To identify which of 13 crystals of space group I-4m2 has a minimum direct gap of 2.71 eV, within 0.10 eV, candidates are calculated singly with PBEsol in VASP.

Earlier calculations give the following values of mean nearest-neighbour distance for the candidates.

```
candidate   mean nearest-neighbour distance (Å)
ScAl2N3                                  1.9421
Mg2HgSe2S                                2.5316
HfTiSi2O8                                1.6997
ZrHfS4                                   2.5077
Zn5Te3Se2                                2.5316
NbSi2BiO8                                1.7387
YSc2AlN4                                 2.1753
Zn2Cd3TeS4                               2.4520
ScNbSiGeO8                               1.7511
Ga5As4P                                  2.4258
ZnCd4Se5                                 2.5835
AlIn2SbP2                                2.5255
LaAlSe3                                  2.6318
```

Among crystals of space group I-4m2, those with a larger mean nearest-neighbour distance have mostly had a smaller minimum direct gap in earlier results, and the search uses this as a guide.

1. The calculation for Zn2Cd3TeS4, chosen first, gives a minimum direct gap of 0.55 eV.
2. The result is too low. The next candidate, HfTiSi2O8, has a smaller mean nearest-neighbour distance (1.6997 Å) and gives 2.78 eV.

This matches the target within the tolerance, so this crystal is the one sought.